## On the strain along [001] under uniaxial stress required for a chosen mean nearest-neighbour distance in MnCuSb (I-4m2)

For MnCuSb (I-4m2), the mean nearest-neighbour distance is to be brought to 2.5930 Å, within 0.0004 Å, by varying the strain along [001] under uniaxial stress. Calculations with PBEsol in GPAW 26.7.0 supply the values. Calculations are available only at -2, -1, 0, +1 and +2 %.

Starting at 0 %, the calculation returns 2.5886 Å. The value so far is too low. Since stretching a crystal usually moves its atoms apart, the next setting is +1 %. It gives 2.5908 Å. The last two runs, joined by a straight line, meet the target near +2.0 %. Of the available settings, +2 % is closest. It gives 2.5932 Å. With the target at 2.5930 Å, the result falls within the tolerance. The search therefore stops.